# Tuning the band gap of MgZn2O3 (P3m1) by pressure

A series of PBEsol calculations in VASP 6.6.1 was undertaken to establish the pressure at which the band gap of MgZn2O3 (P3m1) lies within 0.01 eV of 1.23 eV. Calculations can be carried out only at the following settings: 0, 4, 8, 12 and 16 GPa.

The initial run was made at 0 GPa and produced 1.18 eV. The starting setting was the most extreme one available. Its value fell short of the target. Settings on the far side do not exist, so the search moved the other way. With 4 GPa, the value is 1.24 eV. This lies within the tolerance of the target, and the search is concluded after two runs. An interpolation between the runs indicates that a value of exactly 1.23 eV corresponds to roughly 3.33 GPa.